Using VASP with r2SCAN+rVV10, I determine at which biaxial strain in the (001) plane the band gap of GeSnO2 (P4/nmm) is 0.977 eV, to within 0.020 eV. My calculations are restricted to the settings -0.8, 0, +0.8 and +1.6 %, so I cannot evaluate any value in between.

The first run, at +1.6 %, gives 1.092 eV.

+0.8 % is my second choice: the first run sat at one end of the available settings and returned a value that was too high, so the remaining options all lie on one side. The run with +0.8 % gives 0.987 eV. This is close enough to 0.977 eV, so no further run is needed.